Finding the biaxial strain in the (0001) plane that gives GaS (P6_3/mmc) a chosen density

The question is which biaxial strain in the (0001) plane brings the density of GaS (P6_3/mmc) to 3.728 g/cm³, within 0.010 g/cm³. Calculations with PBE+D3(BJ) in GPAW answer it. The set of possible settings is limited to -1.5, 0, +1.5 and +3 %.

Starting at 0 % yields 3.884 g/cm³. So far the result is too high. Since stretching a crystal usually lowers its density, the next setting is +1.5 %. It gave 3.801 g/cm³. Fitting a straight line to the last two points puts the target at about +2.8 %. The run at +3 %, the nearest option, gives 3.725 g/cm³. This meets the target of 3.728 g/cm³ within the tolerance. The search stops after three runs.